**Finding the biaxial strain in the (100) plane that gives Co5Pd2 (C2/m) a chosen density**

The goal is to find the biaxial strain in the (100) plane that gives Co5Pd2 (C2/m) a density of 9.60 g/cm³, within 0.02 g/cm³. Calculations with EAM in LAMMPS 22 Jul 2025 are used for this. We were limited to runs at -1.5, 0, +1.5 and +3 %.

The search begins at 0 %. Here the result is 9.74 g/cm³.

So far the result is too high. Since stretching a crystal usually lowers its density, the next setting should be +3 %. The run with +3 % gives 9.45 g/cm³.

A straight line through the last two runs reaches the target at about +1.4 %. The nearest available setting is +1.5 %. It gives 9.60 g/cm³.

This result is within the tolerance of the target. The search ends here.